## Choosing among crystals that contain indium by minimum direct gap

We have 12 crystals that contain indium. We look for one with a minimum direct gap of 2.4 eV, within 0.2 eV. Each candidate is calculated separately with B3LYP, using the unnamed code. Structure relaxation was done earlier, with PBE. We start from the mean atomic mass, which is known for all candidates:

| candidate | structure | mean atomic mass (u) |
|---|---|---|
| In2Si2O7 | C2/m | 36.2 |
| Ga3InO6 | Cm | 42.0 |
| In5BN6 | Pmm2 | 55.7 |
| AlGa2InO6 | Cm | 37.7 |
| YInSiGeO7 | P1 | 37.9 |
| ScIn5N6 | Pmm2 | 58.6 |
| AlIn5N6 | Pmm2 | 57.1 |
| InN | wurtzite | 64.4 |
| ScInSiGeO7 | P1 | 33.9 |
| AlInSiGeO7 | P1 | 32.2 |
| Y2Sc2AlIn3N8 | P2 | 47.0 |
| AlGa2InS6 | Cm | 47.4 |

Among crystals that contain indium, a higher mean atomic mass mostly goes with a smaller minimum direct gap. This is known from earlier results, and it guides our choice.

The first candidate is ScInSiGeO7. Its minimum direct gap comes out as 5.1 eV.

This is too high. So we pick a crystal with a higher mean atomic mass: AlGa2InS6, with 47.4 u. It gives 2.3 eV.

This matches the target of 2.4 eV, so this crystal is the answer.